## Which of the films with (11-20) faces has the wanted ionisation energy

Which of 9 films with (11-20) faces has an ionisation energy of 5.925 eV, within 0.070 eV? The ionisation energy is calculated for one candidate at a time with LDA in VASP.

For each candidate, the band gap is known from earlier calculations. The values follow.

\begin{tabular}{lrrr}
\hline
candidate & crystal structure & film & band gap (eV) \\
\hline
Na2YTlF8(11-20) & – & 8 Å, Tl at the surface & 3.493 \\
GaBP2(11-20) & R3m & 7.0 Å & 0.704 \\
ScGaN2(11-20) & R-3m & 6.2 Å & 1.078 \\
CaZn2Sb2(11-20) & P-3m1 & 4.4 Å & 1.216 \\
Ba2PCl(11-20) & R-3m & 11.4 Å & 0.661 \\
ZnCdSe2(11-20) & P3m1 & 6.1 Å & 1.901 \\
GaInBiAs(11-20) & P3m1 & 4.3 Å & 1.321 \\
InN(11-20) & wurtzite & 5.2 Å & 0.345 \\
InSb(11-20) & wurtzite & 11.4 Å & 0.797 \\
\hline
\end{tabular}

For films with (11-20) faces, the band gap and the ionisation energy mostly rise together. Earlier results show this. The choice of the next candidate follows it.

InSb(11-20) is calculated first. It gives 4.881 eV. Too low. GaInBiAs(11-20) is chosen next for its larger band gap of 1.321 eV. The result is 5.130 eV. Below the target. The search turns to ZnCdSe2(11-20), whose band gap is 1.901 eV, a larger value. Its result is 6.027 eV. Search closed without a match after three runs. The results so far and the search rule put the wanted band gap between 1.321 eV and 1.901 eV. No untried candidate has a band gap in that interval. The closest result was that of ZnCdSe2(11-20), at 6.027 eV.